## Thickness of a film with (10-10) faces required for a target electron affinity in ZnTe (wurtzite)

The question addressed is at which thickness of a film with (10-10) faces the electron affinity of ZnTe (wurtzite) comes to 3.526 eV, within 0.020 eV. It is answered with PBE calculations in VASP. Runs are possible only at the following settings: 3.8, 7.5, 11.3 and 15.1 Å.

At 11.3 Å, a value of 3.649 eV is obtained in the first run. The value exceeds the target. Since the direction is not known from a single run, a second run is made at 15.1 Å, giving 3.739 eV.

The direction of the last step was incorrect. A run on the opposite side, at 7.5 Å, gives 3.530 eV. With this, 3.526 eV is reached within the tolerance, and no further setting is tried.